At which pressure does the lattice parameter b of TaVSi2 (Pmmm) come to 3.737 Å, within 0.003 Å? Calculations with LDA in VASP answer this. Runs are available only at the following settings: 0, 5, 10 and 20 GPa.

The search starts at 0 GPa, which gives 3.767 Å. So far the result is too high. It is known that pressure usually shortens the lattice parameters, which points the search toward 10 GPa. That run gives 3.736 Å. This is close enough to 3.737 Å, so no further runs are needed. By interpolation between the runs, 3.737 Å exactly corresponds to about 9.68 GPa.